Finding the right biaxial strain in the (0001) plane for a chosen in-plane stress in Se (P3_221)

The question here is which biaxial strain in the (0001) plane brings the in-plane stress of Se (P3_221) to -0.333 GPa, within 0.050 GPa. We answer it with vdW-DF-cx calculations in SIESTA. Only -1, -0.5, +0.5 and +1 % are available as settings for the runs.

The search opens at +0.5 %, with a result of 0.162 GPa. The value so far is too high. Since more stretching needs more tensile stress, the next setting to try is -1 %, which gives -0.441 GPa. The last two runs, joined by a straight line, reach the target at roughly -0.73 %. So the next run is at -0.5 %, the nearest setting available, giving -0.200 GPa. The search ends without a match. Settings -1 % and -0.5 % sit next to each other and bracket the target of -0.333 GPa, but both results miss it by more than the tolerance. Of the two, -1 % comes closer, with -0.441 GPa. Drawing a straight line between them puts the target at roughly -0.78 %.